### The biaxial strain in the (0001) plane at which CaBe2CS (P3m1) reaches a chosen volume per atom

The task was to determine the biaxial strain in the (0001) plane that brings the volume per atom of CaBe2CS (P3m1) to 13.49 Å³ within 0.03 Å³. I used SevenNet-l3i5 in SevenNet for this. Please keep in mind that the runs are restricted to 0, +1.2, +2.4 and +3.6 %.

The first run, at 0 %, gave 13.06 Å³.
It is known that stretching a crystal usually gives it more volume. As the value was too low, the next run used +2.4 %, and the result was 13.50 Å³.
With this result the target is met within the tolerance, after two runs.
An interpolation between the runs puts the setting for exactly 13.49 Å³ at about +2.35 %.